I looked for the biaxial strain in the (0001) plane that gives Si3N4 (P6_3/m) an in-plane stress of 8.7 GPa, allowing 0.9 GPa either way. The calculations use PBEsol in VASP 6.6.1. The available runs cover -1.6, -0.8, +0.8 and +1.6 % and nothing in between.

My first calculation is at -0.8 %. It gives -4.5 GPa. At this point the value was too low, and it is known that more stretching needs more tensile stress. Following that, I tried +0.8 %, which gave 4.3 GPa. By a linear estimate from the last two runs, the target lies near +1.60 %. I run the closest available setting, +1.6 %, and get 8.5 GPa. This result meets the target within the tolerance, and three runs were enough.